The question is which of 9 crystals of three elements has a transverse speed of sound of 2.71 km/s, within 0.08 km/s. I calculate the transverse speed of sound with MACE-MPA-0 in MACE, one candidate at a time.

The table below gives the known mean atomic mass of each candidate.

| candidate | structure | mean atomic mass (u) |
|---|---|---|
| GaNi7P2 | I4/mmm | 54.25 |
| TiVO4 | P2_12_12_1 | 27.13 |
| Cr8CN3 | C222 | 39.17 |
| Mn3AlC | Pm-3m | 40.76 |
| MgHgS2 | Cm | 72.25 |
| PtRhW6 | P4/mmm | 175.13 |
| Zn5FeO6 | Cm | 39.89 |
| Co3Pt2Si10 | C2/m | 56.52 |
| Pd4SiGe3 | Pm | 83.96 |

Earlier results for crystals of three elements show that those with a higher mean atomic mass mostly have a lower transverse speed of sound. This relation guides the choice among the candidates.

I began with MgHgS2. Its transverse speed of sound comes out as 1.89 km/s.

The value lies below the target, which points to a lower mean atomic mass. The next candidate is TiVO4, with 27.13 u, and it yields 4.06 km/s.

From the last two runs, a straight line reaches the target at a mean atomic mass of about 55.20 u. I took GaNi7P2 (54.25 u), the nearest one left, and got 3.08 km/s.

The straight line through the last two results meets the target near a mean atomic mass of 64.49 u, so I ran Co3Pt2Si10, whose mean atomic mass of 56.52 u is the closest left. It gives 2.66 km/s.

That matches the target of 2.71 km/s, and the search ends after four runs.